# Finding the thickness of a film with (010) faces that gives FeCo (Cmmm) a target work function

Search over thickness of a film with (010) faces for FeCo (Cmmm), target work function 4.883 eV within 0.002 eV, using PBE in GPAW 26.7.0. Only 4, 6.1, 8.1 and 10.1 Å are available as settings.

Run 1, at 4 Å, gives 4.794 eV.

Too low at the first run, which used the outermost setting. The next run therefore uses 6.1 Å and gives 4.883 eV.

This lies within tolerance. No further runs are needed.